# A wanted minimum direct gap among sheets that contain selenium

We look for a minimum direct gap of 1.080 eV, within 0.040 eV, among 10 sheets that contain selenium. Each candidate is calculated in turn with PBE+D3(BJ) in CP2K 2026.2. From previous calculations, the mean nearest-neighbour distances of the candidates are:

```json
[
  {"candidate": "GaIn3Te2Se2", "form": "2 layers", "mean nearest-neighbour distance (Å)": 2.67},
  {"candidate": "SnAsSe", "form": "single layer", "mean nearest-neighbour distance (Å)": 2.54},
  {"candidate": "SnSe2", "form": "single layer", "mean nearest-neighbour distance (Å)": 2.74},
  {"candidate": "InSb3Se6", "form": "single layer", "mean nearest-neighbour distance (Å)": 2.79},
  {"candidate": "PbAsSe", "form": "single layer", "mean nearest-neighbour distance (Å)": 2.58},
  {"candidate": "Sb4Te4SeS", "form": "single layer", "mean nearest-neighbour distance (Å)": 2.91},
  {"candidate": "Al2TeSe", "form": "3 layers", "mean nearest-neighbour distance (Å)": 2.55},
  {"candidate": "GeAsSe", "form": "single layer", "mean nearest-neighbour distance (Å)": 2.41},
  {"candidate": "Sn3Se2S4", "form": "2 layers", "mean nearest-neighbour distance (Å)": 2.63},
  {"candidate": "Sn2SeS3", "form": "single layer", "mean nearest-neighbour distance (Å)": 2.63}
]
```

Earlier results for sheets that contain selenium show that those with a larger mean nearest-neighbour distance mostly have a smaller minimum direct gap. This guides the choice of the next candidate.

The search begins with SnAsSe, whose minimum direct gap is 1.774 eV. The result is too high. We move to a crystal with a larger mean nearest-neighbour distance, InSb3Se6 (2.79 Å), which gives 1.052 eV. That matches the target 1.080 eV within the tolerance, and the search ends after two runs.